10 crystals that contain gallium are candidates. Goal: band gap 5.4 eV within 0.1 eV. The band gap of each is computed in turn with HSE06 in VASP 6.6.1. All crystal structures come from a prior relaxation with r2SCAN.

The mean atomic mass of each candidate is already known:

```
candidate           mean atomic mass (u)
Zn3Ga3Sb2AsS3 (Cm)                  68.3
Al2GaAg3Se6 (C2)                    76.8
BaGaBO4 (Pnma)                      40.3
Ga3In2N5 (I-4m2)                    50.9
GaInCu2S4 (I-42m)                   55.0
GaIn3P4 (P3m1)                      67.3
GaCd2AuO4 (Aem2)                    69.4
Ga7Pd3 (Im-3m)                      80.7
AlGa3SbAsP2 (Cm)                    61.8
Al3GaInAs5 (Pm)                     64.0
```

For crystals that contain gallium, earlier results indicate that band gaps mostly fall as mean atomic masses rise. Candidates are chosen accordingly.

The first candidate is GaCd2AuO4, with a band gap of 0.0 eV. The value is too low. BaGaBO4, with a lower mean atomic mass of 40.3 u, comes next and gives 5.5 eV. This crystal satisfies the search for 5.4 eV. Total: two runs.